Among 13 films with (010) faces, the aim is an ionisation energy of 7.021 eV (tolerance 0.100 eV). Candidates are calculated one by one using LDA in VASP 6.6.1.

For each candidate, the band gap is known from earlier calculations and is listed below.

```
candidate        crystal structure                     film  band gap (eV)
MgZnO2(010)                     Cm                    4.9 Å           2.13
SiSn(010)                     Imm2          6.3 Å, H-capped           0.31
LuTaO4(010)                     Pc                   15.1 Å           3.69
ZrTi3O8(010)                  Cmmm                    9.8 Å           1.51
TiZnMoO6(010)                   Cm                    7.3 Å           2.54
MgZn2SeS2(010)                   –  12 Å, Se at the surface           2.12
Al3Sb2As(010)                 Imm2                   19.0 Å           0.53
Si2Ge3Sn(010)                 Imm2          6.0 Å, H-capped           0.90
Al3GaSbAs3(010)                 Cm                    8.1 Å           0.87
ZrO2(010)                   P2_1/c                   10.4 Å           2.05
Si2GeN4(010)                P2_1/m                    4.4 Å           0.68
YTaO4(010)                    P2/c                   10.7 Å           4.16
ZnCdSb3I(010)                   Cc                    5.0 Å           0.81
```

The choice of the next candidate follows a trend seen in earlier results for films with (010) faces: a larger band gap mostly accompanies a higher ionisation energy.

First, MgZnO2(010) is calculated, yielding 5.877 eV. Too low: the next candidate needs a larger band gap. LuTaO4(010), at 3.69 eV, yields 7.678 eV. This is too high, so a crystal with a smaller band gap follows: TiZnMoO6(010), with 2.54 eV. It gives 7.081 eV. With the target of 7.021 eV met, this crystal is the one sought, found after three runs.